Runs with LDA in SIESTA were used to locate the strain along [0001] under uniaxial stress at which the volume per atom of TaN (WC type) equals 10.49 Å³ to within 0.02 Å³. Calculations can only be done at 0, +1.5, +3 and +4.5 %.

At 0 %, the first calculation gives 10.43 Å³.

So far the value is too low. The next setting follows from the fact that stretching a crystal usually gives it more volume, which points to +1.5 %. Its result is 10.53 Å³. Settings 0 % and +1.5 % are neighbours, and their results enclose 10.49 Å³. Neither is close enough. The nearest result is 10.53 Å³, from +1.5 %. Drawing a straight line between the two, the target would be reached near +0.9 %.